**A search among films with (100) faces for a prescribed minimum direct gap**

Calculations with r2SCAN in VASP 6.6.1 are used to identify which of 10 films with (100) faces has a minimum direct gap of 1.26 eV, within 0.10 eV. The candidates are treated one at a time. The mean nearest-neighbour distance of each candidate is known from earlier calculations and is listed below.

| candidate | crystal structure | film | mean nearest-neighbour distance (Å) |
|---|---|---|---|
| Al2AsP(100) | Pmn2_1 | 5.9 Å | 2.353 |
| InAlN2(100) | Pna2_1 | 8.6 Å | 1.891 |
| GaInAs2(100) | Pmn2_1 | 12.4 Å | 2.486 |
| Al2O3(100) | C2/m | 22.9 Å | 1.783 |
| In2O3(100) | C2/m | 5.8 Å | 2.090 |
| YClO(100) | P4/nmm | 5.8 Å | 2.400 |
| Al2Ga3Sb5(100) | Imm2 | 4.3 Å | 2.609 |
| CsCSN(100) | Pnma | 4.0 Å | 1.769 |
| Mg2Ge3O8(100) | C2/m | 9.7 Å | 1.883 |
| Tl2CdGeTe4(100) | I-42m | 12.5 Å | 2.864 |

Within films with (100) faces, earlier results show a smaller minimum direct gap mostly accompanying a larger mean nearest-neighbour distance, which guides the selection.

The first candidate is Al2AsP(100), whose minimum direct gap comes out as 1.69 eV. This is too high, so a crystal with a larger mean nearest-neighbour distance is taken next: GaInAs2(100), whose mean nearest-neighbour distance is 2.486 Å. It gives 1.25 eV. This crystal is therefore the one sought, and the search ends.